# Going through crystals that contain nitrogen for one with the wanted mean nearest-neighbour distance

This search goes through 8 crystals that contain nitrogen looking for a mean nearest-neighbour distance of 2.1902 Å (tolerance 0.0200 Å). Each candidate is calculated on its own, using HSE06 in the unnamed plane-wave code.

Here is the mean atomic mass for every candidate, known before the search:

| candidate | structure | mean atomic mass (u) |
|---|---|---|
| TaNb3CN3 | P3m1 | 64.21 |
| Si3Sn3N8 | Cc | 39.46 |
| VMoN2 | P-6m2 | 43.73 |
| Si2GeSn3N8 | Cm | 42.64 |
| HfN | NiAs type | 96.25 |
| Si3Ge3N8 | Cc | 29.59 |
| CrN | rock salt | 33.00 |
| Zr4C3N | Pm-3m | 51.87 |

In earlier results for crystals that contain nitrogen, those with a higher mean atomic mass mostly showed a larger mean nearest-neighbour distance. So we lean on the mean atomic mass when choosing.

Zr4C3N goes first and gives 2.3293 Å. The last result is above the target, so the search moves to a lower mean atomic mass. Si3Sn3N8, with 39.46 u, gives 1.7993 Å. Linear estimate: a mean atomic mass of about 48.61 u. The nearest remaining candidate is VMoN2 at 43.73 u, which gives 2.0867 Å. Search closed after three runs without a hit. Going by the results so far and the rule we used to steer the search, the crystal we want should have a mean atomic mass between 43.73 u and 51.87 u, but none of the remaining candidates falls in that window. The closest was VMoN2, at 2.0867 Å.